We require a crystal, from 12 crystals that contain gallium, whose minimum direct gap is 4.092 eV (tolerance 0.100 eV). Each candidate is calculated in turn with GPAW at the LDA level. The crystal structures were relaxed beforehand with PBEsol. Each candidate's mean atomic mass is known in advance, as shown here.

| candidate | structure | mean atomic mass (u) |
|---|---|---|
| Al2GaP2N | Imm2 | 33 |
| Al5Ga3N8 | Cm | 29 |
| GaAlN2 | Pm | 31 |
| Sc2Ga5InN8 | P-42m | 42 |
| Mg2AlGa3O8 | R-3m | 29 |
| GaAl3N4 | P3m1 | 26 |
| GaPb2SbO6 | P4/mmm | 70 |
| Al2GaSb3 | Imm2 | 81 |
| GaP | zinc blende | 50 |
| Li2AlGaO4 | Pc | 22 |
| Sc2AlGaO6 | P-6m2 | 28 |
| LiGaO2 | R3m | 27 |

Earlier results for crystals that contain gallium show that those with a higher mean atomic mass mostly have a smaller minimum direct gap. This guides the choice of candidates.

First candidate: GaP, giving a minimum direct gap of 1.754 eV.

This is below the target, so a crystal with a lower mean atomic mass was chosen next: Li2AlGaO4, whose mean atomic mass is 22 u. It gives 4.102 eV.

That matches the target of 4.092 eV, so this is the crystal being looked for.